The question is at which pressure the density of Bi2Se3 (R-3m) reaches 8.551 g/cm³, within 0.040 g/cm³. I answer it with PBE+D3(BJ) calculations in VASP. My runs are limited to 0, 1.5, 3 and 6 GPa.

My first setting was 0 GPa, which gives 7.714 g/cm³. It is known that pressure raises the density. The value I have is too low, so I stepped to 1.5 GPa on the appropriate side and obtained 7.981 g/cm³.

The straight line through the last two results meets the target at about 4.7 GPa. At 6 GPa, the closest setting, the result is 8.566 g/cm³. This is close enough to the target of 8.551 g/cm³, and the search ends after three runs.